**Matching a wanted shear modulus within a set of crystals of three elements**

We search 10 crystals of three elements for a shear modulus of 86.44 GPa, within 4.00 GPa, running MACE-MPA-0 in MACE for one candidate at a time.

The table below lists the volume per atom for each candidate, taken from earlier calculations.

| candidate | volume per atom (Å³) |
|---|---|
| SbBrO2 (P4/mmm) | 20.861 |
| Sc3AlN4 (Pm-3m) | 10.879 |
| YNi4Cu (Cmmm) | 13.907 |
| AuRhBi4 (I422) | 25.457 |
| TaAu3S4 (P-43m) | 25.375 |
| PtGeAs (half-Heusler) | 19.015 |
| LaMnCu (Imma) | 18.918 |
| TaNbAl6 (C2) | 15.344 |
| AlInSe2 (P4/mmm) | 23.452 |
| BaZrO3 (cubic perovskite) | 15.423 |

We choose candidates with one rule in mind: in earlier results for crystals of three elements, those with a larger volume per atom mostly had a lower shear modulus.

The calculation for TaNbAl6, our first candidate, gives a shear modulus of 116.62 GPa.

The last value is too high. A larger volume per atom points to LaMnCu, at 18.918 Å³, which gives 16.52 GPa.

From the last two results, a linear estimate places the target at a volume per atom of about 16.422 Å³. Among the candidates left, BaZrO3 with 15.423 Å³ is nearest. It gives 85.49 GPa.

That matches the target within the tolerance. This crystal is the one we were looking for.